# The longitudinal speed of sound of crystals that contain phosphorus and selection of a candidate with the target value

The aim was to find which of 13 crystals that contain phosphorus has a longitudinal speed of sound of 8.0 km/s to within 0.2 km/s. Candidates were calculated one after another with Quantum ESPRESSO at the PBEsol level.

The mean nearest-neighbour distance of each candidate, as known from earlier calculations, is listed in the following table.

```json
[
  {"candidate": "Al3Ga2As3P2 (R3m)", "mean nearest-neighbour distance (Å)": 2.4031},
  {"candidate": "Zr4P3N (Pm-3m)", "mean nearest-neighbour distance (Å)": 2.5466},
  {"candidate": "YP (rock salt)", "mean nearest-neighbour distance (Å)": 2.8005},
  {"candidate": "AlGa2SbP2 (I-4m2)", "mean nearest-neighbour distance (Å)": 2.4237},
  {"candidate": "B2PN (I-42d)", "mean nearest-neighbour distance (Å)": 1.7052},
  {"candidate": "Ga6Sb5P (Pmm2)", "mean nearest-neighbour distance (Å)": 2.5470},
  {"candidate": "Al5As4P (R3m)", "mean nearest-neighbour distance (Å)": 2.4291},
  {"candidate": "Ba2PCl (R-3m)", "mean nearest-neighbour distance (Å)": 3.1934},
  {"candidate": "AlB2P3 (I-4m2)", "mean nearest-neighbour distance (Å)": 2.0545},
  {"candidate": "Sc2AsPO8 (I-4m2)", "mean nearest-neighbour distance (Å)": 1.7167},
  {"candidate": "SrZnPF (P4/nmm)", "mean nearest-neighbour distance (Å)": 2.4554},
  {"candidate": "InBPN (P3m1)", "mean nearest-neighbour distance (Å)": 1.8137},
  {"candidate": "AlGaTlP3 (P3m1)", "mean nearest-neighbour distance (Å)": 2.3929}
]
```

For crystals that contain phosphorus, earlier results indicate that the longitudinal speed of sound is mostly lower when the mean nearest-neighbour distance is larger. This relation was applied in selecting the candidates. The search was started with SrZnPF, giving 4.9 km/s. The value being below the target, the next candidate was InBPN, which has a smaller mean nearest-neighbour distance (1.8137 Å). It gave 6.8 km/s. This result is too low, so a crystal with a smaller mean nearest-neighbour distance was chosen next: B2PN, whose mean nearest-neighbour distance is 1.7052 Å. It gave 12.9 km/s. A straight line through the last two results put the target at a mean nearest-neighbour distance of about 1.7924 Å. Of the candidates left, Sc2AsPO8 came nearest, at 1.7167 Å, and gave 8.0 km/s. With this value, the crystal sought was found, and no further candidates were examined.